For ZrCo2Si2 (I4/mmm), we look for the pressure that brings the entropy at 298 K to 21.24 J/(K·mol of atoms), within 0.10 J/(K·mol of atoms). Each run uses PBEsol in VASP. Here the calculations cover 0, 5, 10, 15 and 20 GPa and no other settings.

At 0 GPa, our first calculation gives 22.72 J/(K·mol of atoms).

Starting at an end of the range, we get a value that is too high. That leaves one direction to search in. 10 GPa comes next and gives 21.19 J/(K·mol of atoms).

We are within the tolerance now, so we can stop. In total it takes two runs.